# Determination of the share of Zn replaced by Ga at which MnZn (CsCl type) attains a target lattice parameter a

Calculations with PBEsol in VASP were used to find the share of Zn replaced by Ga that brings the lattice parameter a of MnZn (CsCl type) to 2.9377 Å within 0.0004 Å. Within this data set, the setting takes the values 0, 6.25, 12.5 and 25 % only.

Starting at 25 %, the calculation gives 2.9332 Å.

An end setting was used first and its value is too low. Only one side is left to search, and 6.25 % comes next, with 2.9389 Å.

Drawing a straight line through the last two points places the target at about 10.2 %. The run at 12.5 %, the nearest available setting, gives 2.9376 Å.

This meets the target within the tolerance, so the search terminates.